Here the question is which of 8 crystals that contain gallium reaches an effective electron mass of 0.24 mₑ, within 0.02 mₑ. The candidates are calculated with PBEsol in the unnamed plane-wave code, one at a time. Each candidate's minimum direct gap has been calculated before, and the values are summarised below.

```json
[
  {"candidate": "GaCl2", "structure": "Pnna", "minimum direct gap (eV)": 3.414},
  {"candidate": "Al2Ga3InAs6", "structure": "P31m", "minimum direct gap (eV)": 0.409},
  {"candidate": "MgGaInO4", "structure": "R3m", "minimum direct gap (eV)": 2.210},
  {"candidate": "Sc3Al2GaN6", "structure": "C2/m", "minimum direct gap (eV)": 0.691},
  {"candidate": "AlGaInAs3", "structure": "C222_1", "minimum direct gap (eV)": 0.518},
  {"candidate": "LaGaO3", "structure": "R-3c", "minimum direct gap (eV)": 3.844},
  {"candidate": "Ga2AsP", "structure": "Pmn2_1", "minimum direct gap (eV)": 1.031},
  {"candidate": "Zn2GaNO2", "structure": "Cmc2_1", "minimum direct gap (eV)": 1.086}
]
```

Since earlier results for crystals that contain gallium show that a larger minimum direct gap mostly goes with a larger effective electron mass, we can use the minimum direct gap to guide the choice. Our first choice is LaGaO3, and its effective electron mass turns out to be 0.49 mₑ. Too high. MgGaInO4, with a smaller minimum direct gap of 2.210 eV, comes next. It yields 0.24 mₑ. This crystal therefore meets the target, and the search stops after two runs.